### Search for a Debye temperature target among crystals of three elements

Problem: which of 14 crystals of three elements has a Debye temperature of 152.15 K within 10.00 K? The Debye temperature is calculated one candidate at a time with vdW-DF-C09 in SIESTA. Values of volume per atom for the candidates, from earlier calculations:

```
candidate     structure  volume per atom (Å³)
Cs2ClF           P4/mbm                  29.4
GaInTe5             I-4                  32.2
ZnNiBi2           P-3m1                  21.5
MgGeN2             R-3m                   9.8
In4CuAg            I422                  20.8
NiAuBi2           P-3m1                  22.4
RbTlH2           P4/mmm                  20.1
FeNiPd2            P2/m                  13.0
LiMg2Ag         Heusler                  18.1
ScZnGe            P-62m                  17.1
Ge3Te2Se           P3m1                  25.9
Cs2BrF           P4/mbm                  32.3
LiMg2Zn         Heusler                  17.7
LiGaGe     half-Heusler                  18.1
```

For crystals of three elements, earlier results indicate that the Debye temperature is mostly lower where the volume per atom is larger. The search uses this as a guide.

Calculation begins with MgGeN2, which gives 829.74 K. Since the value lies above the target, Cs2BrF is chosen for its larger volume per atom of 32.3 Å³. It yields 153.78 K. This crystal is the one sought, and the search ends after two runs.